Among 8 crystals that contain fluorine, we look for one with a volume per atom of 17.038 Å³, to within 0.400 Å³. Calculations use WC in SIESTA, one candidate per run. For each candidate, the mean atomic mass is known in advance:

| candidate | structure | mean atomic mass (u) |
|---|---|---|
| CsSrF3 | cubic perovskite | 55.5 |
| Mg3HgF8 | C2/m | 35.5 |
| Ga4N3F3 | Cm | 37.8 |
| MgF2 | rutile | 20.8 |
| MoSnO4F2 | Pmmm | 39.6 |
| KBiF6 | P4_2/mcm | 45.3 |
| BaIF | P4/nmm | 94.4 |
| ScCuNF | P3m1 | 35.4 |

For crystals that contain fluorine, earlier results show that the volume per atom is mostly larger where the mean atomic mass is higher. We let this guide the search.

The calculation for CsSrF3, our first candidate, gives a volume per atom of 21.283 Å³.

The last value is too high. A lower mean atomic mass points to MoSnO4F2, at 39.6 u, which gives 15.448 Å³.

From the last two results, a linear estimate places the target at a mean atomic mass of about 43.9 u. Among the candidates left, KBiF6 with 45.3 u is nearest. It gives 18.108 Å³.

The search ends here without a match. Going by the results so far and the rule that guided the search, the crystal we want should have a mean atomic mass between 39.6 u and 45.3 u, but none of the untried candidates falls in that range. The closest result came from KBiF6, at 18.108 Å³.